# Searching among crystals of space group P6/mmm for a prescribed density

To identify, among 14 crystals of space group P6/mmm, a crystal with a density of 1.4 g/cm³ to within 0.3 g/cm³, PBE calculations in VASP are carried out for one candidate after another. For each candidate, the mean atomic mass is available beforehand, as shown below.

| candidate | mean atomic mass (u) |
|---|---|
| CuMo2 | 85.1 |
| CoSi4 | 34.3 |
| PtSe2 | 117.7 |
| ErBe | 88.1 |
| Ni3N2 | 40.8 |
| Sc2Mo | 62.0 |
| Mg7Se | 31.1 |
| Be4Te | 32.7 |
| Al2H | 18.3 |
| TaSi2Ge3 | 75.8 |
| PtB10 | 27.6 |
| BaPb4 | 193.2 |
| Mo2S | 74.7 |
| CaSb4 | 105.4 |

Which candidate to try is decided with reference to crystals of space group P6/mmm, for which earlier work shows that a higher mean atomic mass is mostly accompanied by a higher density.

The calculation for TaSi2Ge3, the first candidate, yields 4.5 g/cm³.

To lower the result, a candidate with a lower mean atomic mass is needed, and Al2H (18.3 u) is calculated next, giving 1.6 g/cm³.

As the value lies within the tolerance of the target, this crystal is the one sought, found after two runs.